Goal: find, among 8 crystals of space group I-4m2, a crystal with a Fermi velocity of 3.098 ×10⁵ m/s, within 0.100 ×10⁵ m/s. We run r2SCAN in the unnamed code on one candidate at a time. The geometries come from an earlier relaxation with PBEsol. We already have the mean atomic mass for every candidate, listed below.

| candidate | mean atomic mass (u) |
|---|---|
| TiAlAgRu | 70.9 |
| NiPtSi | 94.0 |
| SnSb | 120.2 |
| TiGaAgRu | 81.6 |
| CoNiCuMo | 69.3 |
| AlCoNiCu | 52.0 |
| AlCoCuIr | 85.4 |
| NbAl2Ni | 51.4 |

Looking at earlier results for crystals of space group I-4m2, we see that a higher mean atomic mass usually comes with a higher Fermi velocity. That tells us where to look.

Our first calculation is for TiAlAgRu, and it gives 3.710 ×10⁵ m/s.

Too high. Next is CoNiCuMo, whose mean atomic mass is lower at 69.3 u, and it gives 3.029 ×10⁵ m/s.

That does it: CoNiCuMo gives 3.029 ×10⁵ m/s, which meets the target of 3.098 ×10⁵ m/s after two runs.